A density of 7.625 g/cm³, within 0.100 g/cm³, is to be found among 8 crystals of space group I4/mcm. Calculations with r2SCAN in VASP 6.6.1 are carried out for one candidate at a time.

Values of the mean atomic mass, known beforehand for every candidate, are collected in the following table.

| candidate | mean atomic mass (u) |
|---|---|
| ZnPbTe2 | 131.9 |
| SrTiO3 | 36.7 |
| TlBiSe2 | 142.8 |
| TiSb2 | 97.1 |
| CaTiO3 | 27.2 |
| GaHgTe2 | 131.4 |
| TiV4Si3 | 42.0 |
| In2Ag | 112.5 |

Among crystals of space group I4/mcm, earlier results indicate that the density is mostly higher where the mean atomic mass is higher. The candidates are selected with this in mind.

For the first candidate, TlBiSe2, the calculation gives 7.734 g/cm³. The value is too high. The next candidate is therefore ZnPbTe2, whose mean atomic mass is lower, at 131.9 u, and for which 7.652 g/cm³ is obtained. Since this value lies within the tolerance, the crystal is identified as the one that was sought, two runs having been made in all.